For Fe3Ni2Pt (C2/m), the biaxial strain in the (001) plane was sought at which the volume per atom equalled 12.47 Å³ to within 0.02 Å³. All runs used PBE in VASP. The calculations could be set up at 0, +1, +2 and +3 % and at no other settings.

A first calculation at 0 % returned 12.24 Å³. The last result was too low. The next setting, +1 %, was chosen on the side indicated by the fact that stretching a crystal usually gives it more volume. It gave 12.35 Å³. By linear estimate from the two latest runs, the target lay near +2.1 %. The next run used +2 % and gave 12.47 Å³. The tolerance was met, and the search ended here.

All runs from the steps above were collected in the table below, earliest first.

\begin{tabular}{lr}
\hline
strain (\%) & volume per atom (Å³) \\
\hline
0 & 12.24 \\
1 & 12.35 \\
2 & 12.47 \\
\hline
\end{tabular}